Which pressure gives ScTaO4 (Cmc2_1) a density of 6.857 g/cm³, within 0.060 g/cm³? Runs with PBEsol in GPAW 26.7.0 settle this. Calculations can only be run at the following settings: 0, 3, 6 and 12 GPa.

Run 1 at 0 GPa: 6.352 g/cm³. The value so far is too low. Since pressure raises the density, the next setting to try is 3 GPa, which gives 6.539 g/cm³.

Linearly, the target would lie at about 8.1 GPa. The closest setting available is 6 GPa. It gives 6.719 g/cm³. Not far enough yet. Going on to 12 GPa gives 7.020 g/cm³. The target of 6.857 g/cm³ falls between the results for 6 GPa and 12 GPa, which are adjacent settings, yet neither result is within the tolerance. We therefore report the closest, 6 GPa, at 6.719 g/cm³. Linear interpolation between the two places the target at roughly 8.8 GPa.